Selecting the pressure for a given effective electron mass in SrHfAl2O6 (R32)

This section seeks the pressure for which SrHfAl2O6 (R32) attains an effective electron mass of 0.88 mₑ, allowing a deviation of 0.01 mₑ. The effective electron mass is calculated with mBJ using VASP 6.6.1. The calculations were performed on crystal structures that had first been relaxed with r2SCAN. Runs were possible at 0, 4, 8 and 16 GPa only, and the discussion below is confined to these settings.

Beginning at 0 GPa, the first run returns 0.81 mₑ. An extreme setting was chosen for the first run, and the result falls short of the target. Consequently the search is confined to one side of the range. The next run, at 8 GPa, returns 0.88 mₑ. This lies within the tolerance, and the search therefore ends after two runs.